Here the target is a volume per atom of 13.554 Å³ for Ba2ZrTiO6 (P4/mmm), within 0.050 Å³, and the quantity we vary is the pressure. Calculations are done with rigid-ion Morse in LAMMPS. Keep in mind that calculations are available only at 0, 4, 8 and 16 GPa, so the answer has to be one of these settings.

At 8 GPa, the first calculation yields 13.282 Å³. So far the result is too low. Recall that pressure lowers the volume per atom. Following that, we try 0 GPa next and obtain 13.852 Å³. A straight line through the last two runs reaches the target at about 4.2 GPa. The nearest available setting is 4 GPa, which gives 13.549 Å³. This meets the target of 13.554 Å³ within the tolerance, so no further runs are needed.